Which of the crystals that contain gallium has the wanted elastic constant C11

We searched 15 crystals that contain gallium for one with an elastic constant C11 of 186.04 GPa, within 7.00 GPa, computing the elastic constant C11 of each candidate in turn with PET-OMat-S in UPET.

Earlier calculations provide the volume per atom for the candidates, as summarised in the table.

| candidate | structure | volume per atom (Å³) |
|---|---|---|
| AlGa2SbP2 | I-4m2 | 23.645 |
| Sc5GaN6 | P-6m2 | 13.276 |
| Ga2Au | antifluorite | 19.829 |
| HfMn6Ga6 | P6/mmm | 14.191 |
| AlGa2Fe9 | I4/mmm | 11.834 |
| TiAl2GaSb4 | P-4m2 | 30.668 |
| AlGa5Sb6 | R3 | 30.080 |
| Ga4In3Sb7 | R3m | 32.840 |
| Ga2FeF9 | P-3m1 | 14.301 |
| AlGa2In3Sb6 | P3m1 | 33.313 |
| AlGa5SbP5 | P3m1 | 22.226 |
| MgMn6Al2GaAs3 | P-6m2 | 14.354 |
| ZnGa6SiN8 | P-42m | 11.490 |
| Ga2Ag3Au3 | P-6m2 | 17.620 |
| Y6AlGaC2 | P4/mmm | 23.096 |

For crystals that contain gallium, earlier results show a lower elastic constant C11 mostly where the volume per atom is larger, so this trend guides the search. A first calculation for Y6AlGaC2 yields an elastic constant C11 of 173.52 GPa. This is too low, so we turned to a crystal with a smaller volume per atom: AlGa5SbP5, whose volume per atom is 22.226 Å³, gives 123.09 GPa. The result for AlGa5SbP5 moved away from the target, against the rule of thumb, so the volume per atom is clearly not all that counts. We continued the search nonetheless. Since the result is too low, we chose Ga2FeF9, whose volume per atom is smaller at 14.301 Å³, and obtained 169.39 GPa. The value is below the target, and the next candidate therefore has a smaller volume per atom. For AlGa2Fe9, with 11.834 Å³, the result is 239.45 GPa. Joining the last two results by a straight line suggests a volume per atom of roughly 13.715 Å³. The closest remaining candidate is Sc5GaN6, at 13.276 Å³, which yields 217.17 GPa. The result exceeds the target, so the next choice was HfMn6Ga6, with its larger volume per atom of 14.191 Å³. It gives 182.71 GPa. The target, 186.04 GPa, is thus matched within the tolerance, and the search ends with this crystal after six runs.